In this example we search among 13 point defects in crystals that contain zinc. The goal is a maximum gap near the Fermi level of 1.31 eV, within 0.10 eV. We run HSE06 calculations in the unnamed plane-wave code, one candidate after another. Earlier calculations give the distance to the site's neighbours of each candidate. The table below lists these values.

| candidate | crystal structure | defect | mean distance to neighbours (Å) |
|---|---|---|---|
| ZnCN2 | I-42d | Ga-doped, cell of 32 atoms | 1.756 |
| ZnTe | zinc blende | Zr-doped, cell of 32 atoms | 2.850 |
| Cu2ZnSnS4 | I-4 | As-doped, cell of 32 atoms | 2.501 |
| Mg2Zn2Hg3Te7 | Cm | 7.14% Sb | 2.730 |
| Mg2ZnSe2S | Cmc2_1 | As-doped, cell of 48 atoms | 2.597 |
| ZnS | P6_3mc | Nb-doped, cell of 32 atoms | 2.453 |
| La2Zn2SbAsO2 | P4mm | In-doped, cell of 32 atoms | 2.922 |
| ZnAg2SnS4 | I-42m | Pb-doped, cell of 32 atoms | 2.509 |
| ZnAl2O4 | spinel | 12.5% Se | 2.142 |
| ZnAg2GeTe4 | I-4 | Si-doped, cell of 32 atoms | 2.536 |
| ZnGeSb2 | I-42d | Sn-doped, cell of 32 atoms | 2.643 |
| KZn2BBr2O3 | R32 | S-doped, cell of 36 atoms | 1.857 |
| ZnGaNO | Pca2_1 | Se-doped, cell of 32 atoms | 2.376 |

Here is a useful pattern from earlier results. Among point defects in crystals that contain zinc, the maximum gap near the Fermi level is mostly smaller when the distance to the site's neighbours is larger. This guides the search.

Let us begin with ZnAl2O4 with 12.5% Se. Its maximum gap near the Fermi level is 3.74 eV. The result is above what we want. We turn to Zr-doped ZnTe, which has a larger distance to the site's neighbours of 2.850 Å. Its calculation gives 1.33 eV. Here we have found the crystal we were looking for. No more candidates need checking.